The task is to find the strain along [0001] under uniaxial stress giving WMoN2 (P-3m1) a Fermi velocity of 7.112 ×10⁵ m/s, to within 0.020 ×10⁵ m/s. Runs are done with PBE in VASP. Runs are possible only at -1.5, 0, +1.5 and +3 %.

At 0 %, the first run gives 7.241 ×10⁵ m/s.

Too high. One point gives no direction, so the second run is at +3 %, giving 6.843 ×10⁵ m/s.

A straight line through the last two results meets the target at about +1.0 %, so we run at the nearest available setting, +1.5 %, and get 7.111 ×10⁵ m/s.

The result meets the target of 7.112 ×10⁵ m/s within tolerance, and the search is complete.